Target: a maximum zone-centre phonon frequency without LO shift of 453 cm⁻¹, within 20 cm⁻¹. Candidates: 11 crystals that contain strontium. Each is calculated in turn with MACE-MPA-0 in MACE 0.3.16.

For each candidate, the volume per atom was calculated earlier. The table below collects these values.

| candidate | structure | volume per atom (Å³) |
|---|---|---|
| SrFePdGe2 | I-4m2 | 19.39 |
| Cs2Sr8Si3S5 | Fmm2 | 32.40 |
| Ba2SrSn3O9 | P-3m1 | 14.39 |
| Sr3Fe2CuO6 | P4/mmm | 14.22 |
| SrSc2SnO6 | R3 | 13.37 |
| Sr2HfSnO6 | Fm-3m | 13.95 |
| SrSn2PbO6 | I-42m | 13.83 |
| SrZrTiPbO6 | P4mm | 13.87 |
| SrCaNb2O6 | Fm-3m | 13.37 |
| Sr2NbRuO6 | I4/m | 13.07 |
| SrAg4PbO4 | C2 | 18.98 |

Guide for the search: earlier results for crystals that contain strontium. In these, the maximum zone-centre phonon frequency without LO shift is mostly lower where the volume per atom is larger.

First, Sr2NbRuO6 is tried. Its maximum zone-centre phonon frequency without LO shift is 683 cm⁻¹. Too high. The next pick is SrFePdGe2, whose volume per atom is larger, at 19.39 Å³. It gives 214 cm⁻¹. The target should lie near a volume per atom of 16.17 Å³, by a straight line through the last two results. Ba2SrSn3O9 has 14.39 Å³, the nearest value left. The calculation gives 710 cm⁻¹. A straight line through the last two results puts the target at a volume per atom of about 16.98 Å³. Among those left, SrAg4PbO4 comes nearest, at 18.98 Å³. It gives 450 cm⁻¹. Its value meets the target of 453 cm⁻¹ within the tolerance. The search stops with this crystal.